At which share of As replaced by P does the heat capacity at 300 K of ScAs (rock salt) reach 22.2 J/(K·mol of atoms), within 0.1 J/(K·mol of atoms)? We answer this with PBEsol calculations in Quantum ESPRESSO 7.5. We can only run the calculation at the following settings: 0, 25, 50, 75 and 100 %.

We start at 25 % and obtain 23.2 J/(K·mol of atoms). We are above the target and need a second point to find the direction. At 50 % the result is 22.9 J/(K·mol of atoms). Right direction, not yet far enough. Going on to 75 % gives 22.6 J/(K·mol of atoms). That step helped but did not reach the target, so we continue to 100 % and get 22.2 J/(K·mol of atoms). That is within the tolerance, and the search ends here.